### Screening crystals with the half-Heusler structure for a target minimum optical phonon frequency

Which of 11 crystals with the half-Heusler structure has a minimum optical phonon frequency of 210.4 cm⁻¹, within 4.0 cm⁻¹? To find out, we calculate the minimum optical phonon frequency of one candidate after another with PET-OMat-S in UPET.

For each candidate, the mean nearest-neighbour distance is already known from previous calculations. The values are:

| candidate | mean nearest-neighbour distance (Å) |
|---|---|
| MnPdSb | 2.6932 |
| LaNiSb | 2.8658 |
| NbNiSi | 2.4569 |
| VCoSn | 2.5133 |
| CaCuBi | 2.9027 |
| MgMnBi | 2.8575 |
| SrCuSb | 2.9449 |
| HfPdGe | 2.6581 |
| CuAgPt | 2.5516 |
| NiRuSi | 2.3879 |
| ZrCoAs | 2.5271 |

The choice of candidates is guided by earlier results for crystals with the half-Heusler structure, in which a larger mean nearest-neighbour distance mostly came with a lower minimum optical phonon frequency.

For NiRuSi, the first crystal calculated, the result is 215.2 cm⁻¹.

To bring the value down, we go to a larger mean nearest-neighbour distance. The candidate NbNiSi, at 2.4569 Å, gives 245.9 cm⁻¹.

The result for NbNiSi moved away from the target, against the rule of thumb. The mean nearest-neighbour distance is evidently not all that counts, and the search continues. Since the value is too high, the next candidate is CuAgPt, with a larger mean nearest-neighbour distance of 2.5516 Å. Its result is 130.1 cm⁻¹.

A straight line through the last two results places the target at a mean nearest-neighbour distance of about 2.4859 Å. The closest remaining candidate is VCoSn (2.5133 Å), which gives 212.0 cm⁻¹.

The search is complete after four runs, with this crystal as the result.